Thickness of a film with (110) faces and the band gap of ZnS (zinc blende)

For ZnS (zinc blende), the thickness of a film with (110) faces is sought at which the band gap equals 2.860 eV, with a tolerance of 0.030 eV. The values are obtained from calculations with WC in PySCF 2.15.1. The atomic positions and cell shapes were taken from earlier relaxations carried out with r2SCAN. For this purpose, computations are limited to the values 3.8, 5.7, 7.6 and 9.5 Å.

The starting point is 9.5 Å, which gives 2.303 eV. The search began at the edge of the range of settings, where the computed value proved too low. All remaining candidates lie on a single side, and among them 7.6 Å is examined next, with a result of 2.412 eV.

The last run approached the target but did not reach it. Continuing in the same direction, a calculation at 3.8 Å returns 2.861 eV. The target is thereby reached within the tolerance, and the search closes after three runs.